## Worked example: the pressure at which Te2C (Pbcn) reaches a given band gap

For Te2C (Pbcn) we seek the pressure that brings its band gap to 0.403 eV, allowing a tolerance of 0.030 eV. The calculations are run with rVV10 in the unnamed code. It should be borne in mind that the computations are limited to 0, 0.5, 1 and 2 GPa.

The first run, at 0 GPa, gives 0.548 eV.

The opening run, at an extreme setting, gave too high a value. That leaves settings on a single side. Next is 0.5 GPa, with a result of 0.406 eV. This lies within the tolerance, so we are finished after two runs.